To find out at which biaxial strain in the (0001) plane the density of TiSe (NiAs type) equals 6.48 g/cm³ within 0.02 g/cm³, a series of PBEsol runs was made in the unnamed code. We only have calculations at -2.4, -1.2, 0, +1.2 and +2.4 %, so those are the settings to choose from.

We start at 0 %, which gives 6.39 g/cm³.

So far the result is too low. We know that stretching a crystal usually lowers its density, so the search moves to −2.4 %. That run gives 6.59 g/cm³.

The last two points, joined by a straight line, hit the target at about −1.1 %. At −1.2 %, the nearest setting on offer, the result is 6.49 g/cm³.

This lands within the tolerance around the target of 6.48 g/cm³, so no further runs are needed.

All runs mentioned so far are collected below, in the order they were carried out.

| strain (%) | density (g/cm³) |
|---|---|
| 0 | 6.39 |
| −2.4 | 6.59 |
| −1.2 | 6.49 |